**Finding the strain along [010] under uniaxial stress that gives ZrTi3Si4 (P2_1/m) the wanted volume per atom**

I looked for the strain along [010] under uniaxial stress at which ZrTi3Si4 (P2_1/m) has a volume per atom of 15.69 Å³, within 0.01 Å³. The runs used r2SCAN in VASP. Keep in mind that the settings are limited to 0, +0.75, +1.5 and +2.25 %.

The starting point was 0 %, which gave 15.54 Å³. The value so far is too low. We know that stretching a crystal usually gives it more volume. So I tried +1.5 % next. It gives 15.64 Å³. From the last two runs, a linear estimate gives roughly +2.25 %. So I ran +2.25 %, the nearest setting. That gave 15.69 Å³. This lies within the tolerance of the target. The search took three runs.